Calculations with LDA in VASP 6.6.1 are used to find which of 11 crystals of space group P-6m2 that contain bromine has a formation energy of -0.77 eV/atom, within 0.07 eV/atom. They are made for one candidate at a time. Previous calculations provide the mean nearest-neighbour distance for all candidates. They are shown in the table that follows.

```
candidate  mean nearest-neighbour distance (Å)
Co2IBr3                                   2.37
NbCu2BrN2                                 2.10
Cu2PBrN2                                  2.12
Mg2IBr3                                   2.59
Sr2IBr3                                   2.94
Zn2IBr3                                   2.53
VInP2Br2                                  2.57
TaCu2BrN2                                 2.11
Ca2IBr3                                   2.78
VBiP2Br2                                  2.65
CsBa2PBr2                                 3.28
```

For crystals of space group P-6m2 that contain bromine, previous results indicate that the mean nearest-neighbour distance and the formation energy tend to move in opposite directions, those with a larger mean nearest-neighbour distance mostly having a lower formation energy. We use this to pick candidates.

We begin with NbCu2BrN2 and obtain -0.39 eV/atom.

The result lies above the target. We therefore turn to a crystal with a larger mean nearest-neighbour distance, namely Cu2PBrN2 (2.12 Å), and obtain 0.47 eV/atom.

Against expectation, Cu2PBrN2 ends up further from the target. The mean nearest-neighbour distance is a guide, not a law, and the search continues. To bring the value down, we move to a larger mean nearest-neighbour distance and take Mg2IBr3, at 2.59 Å. The calculation gives -1.46 eV/atom.

By a linear estimate the target should lie at a mean nearest-neighbour distance of about 2.42 Å. No remaining candidate is closer than Co2IBr3, at 2.37 Å, and its result is -0.24 eV/atom.

A straight line through the last two points meets the target at a mean nearest-neighbour distance of about 2.47 Å. The nearest candidate left, Zn2IBr3 with 2.53 Å, gives -0.77 eV/atom.

Since the result is within the tolerance, the search has found its crystal.